### Screening crystals that contain lead for a wanted value of the longitudinal speed of sound

This experiment searches 11 crystals that contain lead for a longitudinal speed of sound of 3.27 km/s, allowing 0.10 km/s either way. Each candidate is calculated separately with PBEsol, using VASP.

The following values of mean nearest-neighbour distance come from earlier calculations on the candidates.

```
candidate	structure	mean nearest-neighbour distance (Å)
Pb2TeS	R-3m	3.03
Mg8GePb3	Pm-3m	2.86
Ba3PbF8	Pm-3m	2.60
BaPb3F8	Pm-3m	2.57
Ti4Pt4SnPb3	P-43m	2.68
CaGe2PbO6	Fm-3m	2.05
LaTiAlPbO6	F-43m	2.07
Sr6SnPbO2	Fm-3m	2.77
SnPb3S4	Cmmm	2.91
YCu2Pb	Heusler	2.88
RhPb	P6/mmm	2.77
```

For crystals that contain lead, earlier results suggest that the mean nearest-neighbour distance and the longitudinal speed of sound mostly move in opposite directions. Candidates with a larger mean nearest-neighbour distance are therefore expected to have a lower longitudinal speed of sound.

1. Candidate 1 is Ti4Pt4SnPb3, giving 4.19 km/s.
2. The value is too high, so the search turns to a larger mean nearest-neighbour distance: SnPb3S4, at 2.91 Å, gives 3.80 km/s.
3. The value is too high. We move to a larger mean nearest-neighbour distance and take Pb2TeS (3.03 Å), which gives 3.34 km/s.

This crystal is the one that was looked for, so the search ends here.